For SiC (zinc blende) I wanted the pressure at which the density reaches 3.308 g/cm³, within 0.006 g/cm³. I searched for it with PBEsol calculations in Quantum ESPRESSO 7.5. The available settings are 0, 3, 6 and 9 GPa. No runs are possible between or beyond these values.

My first run was at 0 GPa. It gave 3.222 g/cm³. The current value is too low. Pressure raises the density, so I chose 3 GPa as the next setting. It gave 3.265 g/cm³. A linear estimate from the last two runs points to about 6.0 GPa. I used 6 GPa, the closest available setting, and it gave 3.306 g/cm³. Since this lies within the tolerance, no further runs were needed. The search took three runs in total.